The question here is at which pressure the maximum zone-centre phonon frequency without LO shift of KF (rock salt) reaches 309 cm⁻¹, within 7 cm⁻¹. We answer it with PET-OMAD-S calculations in UPET 0.3.1. Keep in mind that runs are possible only at 0, 5, 10 and 15 GPa, and at no other setting.

Starting at 10 GPa, we get 279 cm⁻¹. The result is too low, and we need a second point to know which way to move. At 5 GPa we get 236 cm⁻¹. From the last two runs, a linear estimate says about 13.5 GPa. We go to 15 GPa, as close as we can get, and the result is 309 cm⁻¹. Close enough, so no further runs are needed.

Every run mentioned so far appears in the table below, earliest first.

| pressure (GPa) | max. phonon at Γ, no LO shift (cm⁻¹) |
|---|---|
| 10 | 279 |
| 5 | 236 |
| 15 | 309 |